Out of 11 crystals that contain nitrogen, which one has a band gap of 2.3 eV (within 0.1 eV)? To find out, we calculated the band gap for the candidates one after the other, using PBEsol in VASP.

We start from the mean nearest-neighbour distances of the candidates, which were calculated before:

```
candidate  structure  mean nearest-neighbour distance (Å)
BaMg2N2        P-3m1                                 2.33
AlIn2N3         Immm                                 2.17
Ga3AlN4        I-42m                                 1.91
YSc3InN5        Cmmm                                 2.25
Zr4Al2CN       P-31m                                 2.44
AsNO              Cc                                 1.76
Ta3NbV2N3         P1                                 2.06
Sc2CuSnN4      P-6m2                                 2.06
V6PN2          P-31m                                 2.01
YScGa2N4          Pm                                 2.00
Ca2H3NO6       P-62m                                 1.32
```

Earlier results for crystals that contain nitrogen show that those with a larger mean nearest-neighbour distance mostly have a smaller band gap. We used this to guide which candidate to try. First we calculated YSc3InN5: 0.3 eV. Since this is too low, the next candidate should have a smaller mean nearest-neighbour distance. We chose AsNO (1.76 Å) and got 2.3 eV. Since this is within the tolerance of the target, we can stop here.